The task is to find the biaxial strain in the (001) plane at which Ga6PN5 (Cm) has a mean nearest-neighbour distance of 2.0110 Å, to within 0.0010 Å. Each run uses MACE-MPA-0 in MACE. Runs can only be done at 0, +1.5, +3 and +4.5 %. Nothing in between is available.

Starting at 0 %, the calculation returns 2.0000 Å. The value so far is too low. Since stretching a crystal usually moves its atoms apart, the next run moves to +1.5 %, which gives 2.0113 Å. This meets the tolerance, which ends the search after two runs. Between the runs, interpolation gives about +1.46 % as the point of exactly 2.0110 Å.